Among 13 films that contain chromium, one with a surface energy of 4.3 J/m², within 0.1 J/m², is sought. Candidates are calculated one at a time with r2SCAN in VASP 6.6.1.

Earlier calculations give the following values of mean nearest-neighbour distance for the candidates:

| candidate | crystal structure | film | mean nearest-neighbour distance (Å) |
|---|---|---|---|
| Nb2Cr2CN(110) | P4mm | 4.3 Å | 2.055 |
| YCrO3(001) | Pnma | 5.2 Å | 1.982 |
| HfTiCrN3(010) | Imm2 | 4.3 Å | 2.087 |
| CrB(110) | I4_1/amd | 6.1 Å | 1.905 |
| NaCrSe2(11-20) | R-3m | 3.7 Å | 2.539 |
| NbCrO4(100) | I-4m2 | 3.9 Å | 1.883 |
| NaCrS2(11-20) | R-3m | 7.1 Å | 2.435 |
| CrCuS2(11-20) | R3m | 5.2 Å | 2.245 |
| Nb2CrCN2(010) | Imm2 | 4.3 Å | 2.081 |
| Sr3CrN3(0001) | P6_3/m | 5.2 Å | 2.088 |
| CrB4(010) | Pnnm | 5.4 Å | 1.738 |
| Cr2In(110) | I4/mmm | 6.4 Å | 2.413 |
| CrP2(100) | C2/m | 10.6 Å | 2.303 |

For films that contain chromium, earlier results link a larger mean nearest-neighbour distance mostly to a lower surface energy. The search uses this to choose candidates.

1. HfTiCrN3(010) comes first and gives 1.3 J/m².
2. To bring the value up, CrB4(010) with a smaller mean nearest-neighbour distance (1.738 Å) is calculated next: 4.2 J/m².

With the result inside the tolerance of the target, this crystal is the one sought. The search took two runs.